For GaAl3N4 (P3m1), the aim is a minimum optical phonon frequency of 137.4 cm⁻¹, within 0.5 cm⁻¹. The question is what biaxial strain in the (0001) plane gets there, and PBEsol calculations in VASP 6.6.1 answer it. Here the choice is restricted: a run can be set up at -1.5, 0, +1.5 and +3 %, but nowhere else.

The search opens at 0 %, with a result of 129.7 cm⁻¹. The value is below the target. With a single point the direction is unclear, so the next run is at −1.5 %, giving 127.0 cm⁻¹.

A linear estimate puts the target at about +4.3 %. With +3 % as the closest available setting, the calculation returns 137.6 cm⁻¹. Close enough: the search is complete.